We look for the biaxial strain in the (001) plane that brings the density of In2BiF (P4/nmm) to 7.65 g/cm³, allowing a deviation of 0.01 g/cm³. Each run uses PBE+D3(BJ) in VASP 6.6.1. Runs are possible at -2.4, -1.6, -0.8 and 0 % and at no other setting.

The search begins with a run at 0 %, which gives 7.45 g/cm³. The value so far is too low. Since stretching a crystal usually lowers its density, the next setting to try is -1.6 %, which gives 7.65 g/cm³. This is within the tolerance of the target, so the search ends here.